Adjusting share of Na replaced by Li to reach a target density in Na6CdBr8 (Fm-3m)

The task is to find the share of Na replaced by Li that brings the density of Na6CdBr8 (Fm-3m) to 3.99 g/cm³ within 0.02 g/cm³. To this end, calculations were performed with SevenNet-l3i5+D3(BJ) in SevenNet. Runs are possible at 0, 33.3, 50, 83.3 and 100 % and at no other settings.

The initial run was made at 0 % and produced 3.63 g/cm³. The starting setting was the most extreme one available. Its value fell short of the target. Settings on the far side do not exist, so the search moved the other way. With 33.3 %, the value is 3.74 g/cm³. The last step went in the right direction but not far enough, so the next run was made further on, at 50 %. It gave 3.82 g/cm³. A straight line through the last two runs reaches the target at about 85 %. The nearest available setting is 83.3 %, which gave 3.99 g/cm³. This lies within the tolerance of the target, and the search is concluded after four runs.